## Selecting one of the crystals that contain hydrogen by its effective electron mass

Which of 14 crystals that contain hydrogen has an effective electron mass of 0.64 mₑ, within 0.05 mₑ? The effective electron mass is calculated for one candidate at a time with vdW-DF-cx in SIESTA. The table below summarises the band gap for each candidate, taken from earlier calculations.

| candidate | structure | band gap (eV) |
|---|---|---|
| Li4H3I | Pm-3m | 3.5 |
| Sc2H3Br3 | R32 | 1.8 |
| K2HBrO | P2_1/m | 3.8 |
| CaH12Br2O6 | P321 | 4.4 |
| ScInH2F2 | R3m | 0.7 |
| RbCdHCO3 | P-6m2 | 1.1 |
| Na3LiH4 | Pm-3m | 3.6 |
| KScH2F2 | R3m | 3.4 |
| MgH2 | Pbcn | 3.7 |
| CdAgHCO3 | P-6m2 | 1.6 |
| KAl2TlH8 | Cmmm | 1.7 |
| KCdHCO3 | P-6m2 | 1.4 |
| H2SO3 | P1 | 5.1 |
| Li4HI3 | Pm-3m | 3.3 |

In earlier results for crystals that contain hydrogen, those with a larger band gap mostly also had a larger effective electron mass. This trend is used to decide which candidate to try next. Candidate 1 is Li4H3I, giving 0.57 mₑ. The result lies below the target, which points to a larger band gap. The next candidate is Na3LiH4, with 3.6 eV, and it gives 0.63 mₑ. This crystal is the one that was looked for, so the search ends here.